Among 10 crystals that contain aluminium, one with a maximum zone-centre phonon frequency without LO shift of 294.68 cm⁻¹, within 20.00 cm⁻¹, was sought. Each candidate was calculated in turn with GAM in VASP 6.6.1. The table below lists the mean nearest-neighbour distance of each candidate, taken from earlier calculations.

```
candidate  structure  mean nearest-neighbour distance (Å)
AlCuPd2       I4/mmm                               2.6532
AlWO4           C2/m                               1.9166
AlAgO2      P6_3/mmc                               2.0037
AlCuS2      P6_3/mmc                               2.2285
NbAl3Ni2      P4/mmm                               2.5510
Al2NiAg      Heusler                               2.6503
TaAl3Ni2      P4/mmm                               2.5522
Al2CoNi      Heusler                               2.4892
AlCuRu2      Heusler                               2.5889
Al2NiRh      Heusler                               2.5610
```

Previous results for crystals that contain aluminium indicated that the maximum zone-centre phonon frequency without LO shift mostly fell as the mean nearest-neighbour distance rose, those with a larger mean nearest-neighbour distance having a lower maximum zone-centre phonon frequency without LO shift. The search followed this.

First, AlCuRu2 was calculated: 352.78 cm⁻¹.

Too high, so the search moved to a larger mean nearest-neighbour distance, choosing AlCuPd2 at 2.6532 Å. It gave 288.37 cm⁻¹.

That result was within the tolerance, and the search among the crystals ended with this one.